The maximum atomic spin moment of films that contain selenium and the search for a match

Can one of 11 films that contain selenium reach a maximum atomic spin moment of 3.752 μB? A match within 0.100 μB counts. We test candidates one after another with r2SCAN, run in the unnamed code. The structures themselves were not relaxed here. That was done before, with PBEsol.

Past calculations have worked out the density of states near the Fermi level for each of these crystals. The table below collects them.

| candidate | crystal structure | film | DOS within 0.2 eV of the Fermi level (states/eV per atom) |
|---|---|---|---|
| La2Co2Se2O3(100) | I4/mmm | 4.0 Å | 0.396 |
| HfVSe4(001) | P2_1/c | 8.9 Å | 0.378 |
| ZrVSe4(010) | Pc | 12.6 Å | 0.389 |
| Ti2Ru2SeO7(010) | – | 13 Å, Se at the surface | 0.383 |
| Mn3Te2Se4(001) | – | 9 Å, Te at the surface | 0.346 |
| V5Se2O8(100) | – | 11 Å, Se at the surface | 0.358 |
| Hf2V2SeO7(010) | – | 13 Å, Se at the surface | 0.264 |
| MnFeSeS(11-20) | R3m | 7.0 Å | 0.499 |
| GaMo4Se8(001) | F-43m | 15.2 Å | 0.259 |
| MnSe2(001) | – | 9 Å, Se at the surface | 0.485 |
| NbVSe4(001) | P2_1/c | 11.5 Å | 0.418 |

A rule of thumb guides the next pick. In earlier results for films that contain selenium, those with a higher density of states near the Fermi level mostly have a larger maximum atomic spin moment.

ZrVSe4(010) comes first. It gives 1.649 μB.

To bring the value up, we need a higher density of states near the Fermi level. MnFeSeS(11-20) has 0.499 states/eV per atom and gives 3.677 μB.

This crystal is the one that was sought, and the search stops.